### Memo: thickness of a film with (001) faces needed to reach a target mean nearest-neighbour distance for ZrAs2 (Pnma)

This memo reports a search for the thickness of a film with (001) faces at which ZrAs2 (Pnma) has a mean nearest-neighbour distance of 2.70 Å, to within 0.01 Å. All runs use PET-OMat-S in UPET. Only the following settings can be checked: 4.6, 9.1, 13.7 and 18.2 Å.

A first calculation at 13.7 Å returns 2.68 Å. A second point is needed to find the direction, as the value is too low. At 18.2 Å it is 2.70 Å. That is within tolerance of the target, so the search stops here.